## Screening crystals that contain sulfur for a specified minimum direct gap

Target: a minimum direct gap of 7.95 eV ± 0.20 eV. Candidates: 17 crystals that contain sulfur. Method: HSE03, the unnamed code, one candidate per run. Structural relaxation preceded these calculations and was done with PBEsol. Below is the known mean atomic mass of every candidate.

| candidate | structure | mean atomic mass (u) |
|---|---|---|
| CdS | rock salt | 72.2 |
| Al2CuAgS4 | I-4 | 44.2 |
| CuInS2 | P-4m2 | 60.6 |
| BaTiS3 | P6_3/mmc | 56.3 |
| Mg4TeSe2S | P3m1 | 51.9 |
| Pb4TeSe2S | P3m1 | 143.3 |
| Pb2SeS | R-3m | 131.4 |
| Sc2CuAgS4 | I-4 | 48.7 |
| ZrTiS4 | P-4m2 | 44.6 |
| Mg7ZnS8 | Cmmm | 30.7 |
| PbSO4 | Pmn2_1 | 50.5 |
| Zr4SO7 | Pmm2 | 42.4 |
| In2CuAgS4 | I-4 | 66.2 |
| FeS2 | Pnnm | 40.0 |
| CaSO4 | Pmn2_1 | 22.7 |
| BaZrS3 | P6_3/mmc | 64.9 |
| NaCuH2S2 | C2 | 25.4 |

Among crystals that contain sulfur, earlier calculations indicate that a higher mean atomic mass usually goes with a smaller minimum direct gap, and the search is guided accordingly.

The search starts with Mg7ZnS8, which gives 3.00 eV. Too low. Moving to a lower mean atomic mass, the search takes CaSO4, whose mean atomic mass is 22.7 u, and obtains 8.02 eV. That identifies the crystal in question, and the search stops here.